Task: find the share of N replaced by C that gave ScTi3N4 (Cmmm) a lattice parameter c of 2.989 Å, to within 0.001 Å. The calculations were done with GFN1-xTB in tblite. Only 0, 6.25, 12.5 and 25 % were open to calculation, so the answer had to be chosen from among these values.

Starting at 25 %, we found 2.992 Å.

With the first run at the end of the available range and its result too high, every remaining candidate lay on one side. We took 6.25 % next and obtained 2.985 Å.

From the last two runs, a linear estimate put the target at about 17.0 %. The nearest setting we could use was 12.5 %. It gave 2.989 Å.

The value was within the tolerance of the target, which ended the search.